Find the biaxial strain in the (100) plane at which Zr2TeN (Pmm2) has a strain normal to the plane of 0.5 %, within 0.1 %. The runs use PBE in GPAW. We may compute the crystal at -3, -1.5, +1.5 and +3 % and at no other setting.

We begin at +1.5 % and obtain -0.5 %. So far the result is too low, and a crystal that is stretched in a plane usually gets thinner across it. This points to -3 %, which gives 1.1 %. The last two runs, joined by a straight line, meet the target at about -1.3 %. At -1.5 %, the nearest setting, the result is 0.5 %. This lies within the tolerance, so the search ends after three runs.